The question is at which share of S replaced by O the lattice parameter a of Lu2S3 (R-3c) reaches 6.660 Å, within 0.050 Å. It is answered by PBEsol calculations in VASP. Runs can be performed at the following settings only: 0, 16.7, 83.3 and 100 %.

First, 16.7 % is tried. This gives 6.527 Å. Too low a value is found, but one run does not show the direction. A second run at 100 % gives 5.624 Å. A straight line through the last two runs reaches the target at about 4 %. The nearest available setting, 0 %, gives 6.669 Å. With this, the target of 6.660 Å is met within the tolerance, and the search is ended.

All runs described above are listed in the table below, in the order in which they were carried out.

| share replaced (%) | a (Å) |
|---|---|
| 16.7 | 6.527 |
| 100 | 5.624 |
| 0 | 6.669 |